# Searching over the biaxial strain in the (0001) plane for a chosen effective hole mass of Mo2TeSeS2 (P3m1)

At what biaxial strain in the (0001) plane does Mo2TeSeS2 (P3m1) get an effective hole mass of 1.101 mₑ, within 0.020 mₑ? Calculations with r2SCAN+D3(BJ) in VASP answer that. The available runs are at -3, -2, -1 and 0 %, and computing at any other setting was not possible.

Starting at 0 %, the result is 0.990 mₑ. With the first run at the end of the range already too low, the search could only move one way. Running -2 % gave 1.231 mₑ.

Based on a straight line through the previous two runs, about -0.9 % should do it. Running at -1 %, the nearest option, gives 1.094 mₑ. Close enough: the result is within tolerance, and three runs were needed in total.